# The biaxial strain in the (001) plane at which SiGe (zinc blende) reaches a target in-plane stress

The aim is to find the biaxial strain in the (001) plane at which the in-plane stress of SiGe (zinc blende) reaches -2.4 GPa, to within 0.2 GPa. This is determined from calculations with PBEsol in Quantum ESPRESSO 7.5. Calculations are available only at -1.5, -0.75, +0.75 and +1.5 %.

A first run at +1.5 % yields 2.2 GPa. At this stage the result is too high. It is known that more stretching needs more tensile stress, so the search moved to -0.75 %, which gave -1.1 GPa. The last two runs, joined by a straight line, reach the target at approximately -1.64 %. The next run is therefore at -1.5 %, which gives -2.4 GPa. This meets the target within the tolerance, so the search is complete after three runs.